Locating the strain along [001] under uniaxial stress at which AlFeCo2 (Heusler) attains a given density of states near the Fermi level

Using VASP 6.6.1 with LDA, we determine the strain along [001] under uniaxial stress at which the density of states near the Fermi level of AlFeCo2 (Heusler) comes to 0.48 states/eV per atom, allowing a tolerance of 0.01 states/eV per atom. Runs are limited to -3.6, -2.4, -1.2 and 0 %, and no intermediate settings are available.

The initial calculation at -2.4 % yields 0.54 states/eV per atom. The value exceeds the target. Since one run alone does not indicate the direction, we try -1.2 % next and obtain 0.50 states/eV per atom. The change was in the right direction but too small, so we move further to 0 % and obtain 0.48 states/eV per atom. This agrees with the target of 0.48 states/eV per atom within the tolerance, and the search ends after three runs.

A summary of these runs, in the order in which they were performed, is given in the following table.

\begin{tabular}{lr}
\hline
strain (\%) & DOS within 0.2 eV of the Fermi level (states/eV per atom) \\
\hline
-2.4 & 0.54 \\
-1.2 & 0.50 \\
0 & 0.48 \\
\hline
\end{tabular}